Out of 10 crystals that contain silicon, we want one whose volume per atom comes to 19.60 Å³, with a tolerance of 0.50 Å³. The volume per atom is computed with PBEsol in the unnamed plane-wave code, one candidate after another.

The table below lists the mean atomic mass of each candidate, which is already known.

```
candidate          mean atomic mass (u)
MgSiO3 (P2_1/c)                   20.08
VSiGe (I4mm)                      50.55
Ru2SiGe (P2_1/m)                  75.71
VCoSi2 (P4/mmm)                   41.51
Si3Ge9Sn4 (P3m1)                  75.80
Ti4AlSiN2 (P-6m2)                 34.32
HfCoSi2 (Pmmm)                    73.40
LaAlSi2 (P-3m1)                   55.52
VRuSi4 (P4/mmm)                   44.06
K2SiI5Br (I4mm)                   91.19
```

We can use a trend from earlier results here. For crystals that contain silicon, those with a higher mean atomic mass mostly also have a larger volume per atom.

For HfCoSi2, the first crystal we try, the result is 13.63 Å³. To bring the result up, we choose K2SiI5Br, whose mean atomic mass of 91.19 u is higher. Its result is 36.65 Å³. From a straight line through the last two results, the target should sit at a mean atomic mass of about 78.01 u. Si3Ge9Sn4, with 75.80 u, is the nearest remaining candidate and gives 24.98 Å³. Fitting a straight line to the last two results gives a mean atomic mass of about 68.71 u. The best match left is Ru2SiGe (75.71 u), which comes out at 13.88 Å³. The search stops here with no hit. Judging from the results and the selection rule, the mean atomic mass of the wanted crystal should lie between 75.71 u and 75.80 u, and no candidate left on the list has a mean atomic mass in that window. For reference, the nearest value came from Si3Ge9Sn4: 24.98 Å³.